Tuning the effective hole mass of WTeSe (P6_3mc) by strain along [11-20] under uniaxial stress

This search concerns WTeSe (P6_3mc): which strain along [11-20] under uniaxial stress gives an effective hole mass of 0.887 mₑ, within 0.005 mₑ? Each run is a PBE+D3(BJ) calculation in GPAW. The settings available for the runs are -1, 0, +1 and +2 %, and no others.

The first run, at 0 %, gives 0.948 mₑ. Too high so far. To learn which way to move, we add a run at -1 %, which gives 0.982 mₑ.

From the last two runs, a linear estimate points to +1.8 %. Rounding to the nearest available setting, we run at +2 % and obtain 0.888 mₑ. The result matches the target within the tolerance, so we stop here.